We have 9 crystals that contain aluminium. We want one with a longitudinal speed of sound of 4.3 km/s, give or take 0.1 km/s. Each candidate is calculated in turn with MACE-MPA-0 in MACE.

The volume per atom of every candidate is known from earlier calculations. Here they are.

```
candidate,structure,volume per atom (Å³)
Ba3Al3SiGe2,R32,28.1
Mg3Zn3Al3GaO12,Cm,11.0
Al5InWO12,P1,10.0
YAl4N5,C2/m,10.3
AlNiCuRh,Pmm2,12.7
Sc3AlGa4O12,P1,11.7
Al3B3SbP2N3,P31m,12.7
AlBSbP,I2_12_12_1,19.4
Ta3Nb3Al4,Amm2,17.1
```

The trend holds within crystals that contain aluminium. Earlier results link a larger volume per atom to a lower longitudinal speed of sound in most cases. So the volume per atom guides the choice.

We start with Al5InWO12. The result is 7.3 km/s.

Above the target, so we move to a larger volume per atom. Ba3Al3SiGe2 (28.1 Å³) yields 4.3 km/s.

This is the crystal we were looking for. Its result matches the target, 4.3 km/s.